# Which value of the strain along [001] under uniaxial stress gives CoNi3Si8 (Cmmm) the required uniaxial stress

Let us find the strain along [001] under uniaxial stress at which CoNi3Si8 (Cmmm) reaches a uniaxial stress of 2.41 GPa, to within 0.50 GPa. We try settings one at a time, calculating each with VASP 6.6.1 at the PBE level. For this exercise, a calculation can be done at -3, -1.5, +1.5 and +3 %, but not in between or beyond these values.

Our first try is at −1.5 %, and it comes out at −2.81 GPa. So far the result is too low. Here it helps that more stretching needs more tensile stress. Following that, we move to +1.5 %, which gives 2.75 GPa. This meets the target of 2.41 GPa within the tolerance, which took two runs in all.